Among 11 carbon interstitials in crystals that contain platinum, which one reaches a defect formation energy of 0.4 eV, within 0.1 eV? Calculations with PET-OMat-S in UPET go through them one at a time. For every candidate, earlier calculations provide the maximum shift of a host atom, listed below.

| candidate | crystal structure | defect | max. shift of a host atom (Å) |
|---|---|---|---|
| AlPtMo6 | Pm-3 | C interstitial, cell of 33 atoms | 0.39 |
| Li2Ga4PtRh | R-3m | C interstitial, cell of 33 atoms | 0.62 |
| Al4CuPt | R-3m | C interstitial, cell of 25 atoms | 0.59 |
| Ni3Pt | Cu3Au type | C interstitial, cell of 33 atoms | 0.06 |
| PtIrSi2 | P2_1/m | C interstitial, cell of 33 atoms | 0.78 |
| BaPtP | P2_13 | C interstitial, cell of 25 atoms | 0.65 |
| Co2NiPt | Pmmm | C interstitial, cell of 33 atoms | 0.15 |
| CdPt3 | Cu3Au type | C interstitial, cell of 33 atoms | 0.06 |
| Pt | R-3m | C interstitial, +2.4% biaxial strain in the (111) plane, cell of 28 atoms | 0.07 |
| YCdPt | I4mm | C interstitial, cell of 28 atoms | 0.29 |
| BaPtSi3 | I4mm | C interstitial, cell of 26 atoms | 0.45 |

For carbon interstitials in crystals that contain platinum, earlier data suggest the maximum shift of a host atom and the defect formation energy mostly rise together: a larger maximum shift of a host atom usually means a higher defect formation energy. This steers the search.

1. We start with the C interstitial in Al4CuPt. Its defect formation energy comes out at 2.3 eV.
2. The result is above the target. Moving to a smaller maximum shift of a host atom, we try the C interstitial in Ni3Pt (0.06 Å), which gives 0.5 eV.

This is the crystal we were looking for, found after two runs.